Which of the single layers has the wanted electron affinity

Which of 13 single layers has an electron affinity of 5.14 eV, within 0.10 eV? The electron affinity is calculated for one candidate at a time with PBEsol in VASP. Earlier calculations give the band gap of each candidate:

| candidate | band gap (eV) |
|---|---|
| CdHgBr4 | 2.24 |
| Sc2SnTe4 | 0.45 |
| HfSn3Se4S4 | 0.34 |
| SrIF | 4.52 |
| Pb4Te3Se | 0.93 |
| InSiTeS2 | 1.52 |
| ZnSnI4Br2 | 1.20 |
| Pt3Te2Se4 | 1.09 |
| Ge2Bi2S5 | 0.61 |
| BaSrI2F2 | 4.34 |
| Ga2In4TeSe5 | 1.12 |
| CoPS4 | 0.77 |
| MgMnBr4 | 1.60 |

For single layers, previous calculations show a trend: as the band gap rises, the electron affinity mostly falls. A larger band gap therefore suggests a smaller electron affinity.

First comes CoPS4, whose electron affinity is 4.93 eV. To raise the result, we choose Ge2Bi2S5, whose band gap of 0.61 eV is smaller. The calculation gives 5.14 eV. This result lies within the tolerance, which identifies the crystal being searched for.